## Finding the biaxial strain in the (001) plane that gives WMo3Te5S3 (Pm) a chosen band gap

Calculations with HSE06@PBE in GPAW 26.7.0 are used to find the biaxial strain in the (001) plane at which the band gap of WMo3Te5S3 (Pm) comes to 1.17 eV, within 0.01 eV. The structures themselves come from an earlier relaxation with rev-vdW-DF2. The available runs cover -1.6, -0.8, 0, +0.8 and +1.6 % and nothing in between.

A first run at +1.6 % returns 0.97 eV. With the first run at an extreme setting already falling short, the search can move in one direction only. It continues with +0.8 % and obtains 1.12 eV. The last step was in the right direction but too small. Pushing on to 0 % gives 1.17 eV. With the target reached within the tolerance, no further runs are needed. In total the search took three runs.

All of the runs discussed above are gathered here in the order they were performed.

<table>
<tr><th>strain (%)</th><th>band gap (eV)</th></tr>
<tr><td>1.6</td><td>0.97</td></tr>
<tr><td>0.8</td><td>1.12</td></tr>
<tr><td>0</td><td>1.17</td></tr>
</table>